We determine the share of Ba replaced by Pb at which the longitudinal speed of sound of BaSe (rock salt) reaches 3.16 km/s, within 0.03 km/s, using PET-OMAD-S calculations in UPET. Calculations are available only at 0, 25, 75 and 100 %.

The first run, at 0 %, gives 3.62 km/s. The first run sat at the edge of the available settings and exceeded the target. The search therefore moved inward to 25 %, where the result was 3.41 km/s. A straight line through the last two runs reaches the target at about 55 %. The nearest available setting, 75 %, gives 3.16 km/s. The result meets the target of 3.16 km/s within the tolerance, ending the search after three runs.